Setting biaxial strain in the (110) plane to obtain a target minimum direct gap for Sr3HfTiO7 (I4mm)

The question was which biaxial strain in the (110) plane gave Sr3HfTiO7 (I4mm) a minimum direct gap of 4.31 eV, within 0.01 eV. It was answered with calculations using PBE0 in VASP. All structures used here had been relaxed beforehand with r2SCAN. The workflow allowed runs at 0, +0.75, +1.5 and +2.25 % and at no other settings.

The first run, at 0 %, gave 4.33 eV. A value that was too high came from the first run, which had used the setting at the end of the range. The search therefore continued with +1.5 % on the only side left, and this run gave 4.28 eV. The last two runs, joined by a straight line, pointed to about +0.60 %. At +0.75 %, the closest available setting, the result was 4.31 eV. This was within the tolerance of the target, and the search ended after three runs.

The runs are tabulated below in the order in which they were performed.

```
strain (%)  minimum direct gap (eV)
0                              4.33
1.5                            4.28
0.75                           4.31
```